### Which pressure gives the wanted density for SnSb2Te4 (R-3m)

For SnSb2Te4 (R-3m), I need the pressure that brings the density to 6.6 g/cm³, within 0.1 g/cm³. The runs use r2SCAN+rVV10 in VASP. Only 0, 1.5, 3, 4.5 and 6 GPa can be computed, so I stay with those.

At 3 GPa the result is 6.8 g/cm³. Current result: too high. Because pressure raises the density, the next setting is 1.5 GPa. It gives 6.6 g/cm³. That is within the tolerance, so I stop here.